The question is which of 11 crystals that contain platinum has a transverse speed of sound of 1.8 km/s, within 0.1 km/s. The transverse speed of sound is calculated for one candidate at a time with PET-OMat-S in UPET. Earlier calculations give the volume per atom of each candidate, as listed below.

| candidate | volume per atom (Å³) |
|---|---|
| NiPtGe (Pmn2_1) | 14.400 |
| Hf2NiPtSi4 (Pm) | 15.030 |
| CaPtB2O6 (R-3) | 10.966 |
| Co7Pt (Fm-3m) | 11.610 |
| InPt (CsCl type) | 18.276 |
| MnFePd9Pt (P3m1) | 15.047 |
| La2Pt2SiGe (Imm2) | 22.889 |
| LiIn3Pt2 (R3m) | 21.851 |
| MnAl5Co2PtIr (Pm) | 12.806 |
| Li2Pt (P6/mmm) | 13.521 |
| Pd5PtGe3 (Amm2) | 15.556 |

Earlier results for crystals that contain platinum show that those with a larger volume per atom mostly have a lower transverse speed of sound, and this guides the choice.

1. The search opens with La2Pt2SiGe, which gives 1.6 km/s.
2. Too low. Next comes LiIn3Pt2, whose volume per atom is smaller, at 21.851 Å³, and its result is 1.3 km/s.
3. With LiIn3Pt2, the result moves away from the target, so the volume per atom cannot be all that matters. The search proceeds. Since the result is below the target, the next candidate has a smaller volume per atom. The choice is InPt (18.276 Å³), which gives 1.4 km/s.
4. The value lies below the target, so the search turns to a smaller volume per atom and takes Pd5PtGe3, at 15.556 Å³. This gives 1.8 km/s.

Here the search stops, since this crystal meets the target within the tolerance.